Sought: the pressure that gives ZnS (zinc blende) a density of 4.674 g/cm³, within 0.020 g/cm³. All runs were made with PET-OMAD-S in UPET. No settings other than 0, 2.5, 5, 7.5 and 10 GPa were considered in the calculations.

A first run is made at 0 GPa. It gives 4.208 g/cm³. The next run used 5 GPa, which gave 4.459 g/cm³. This setting was chosen on the side indicated by physics, since pressure raises the density and the preceding value was too low. By a linear estimate from the last two runs, the target lies at about 9.3 GPa. The run is made at the nearest available setting, 10 GPa, and gives 4.669 g/cm³. The target 4.674 g/cm³ is thereby reached within the tolerance, and no further runs were made.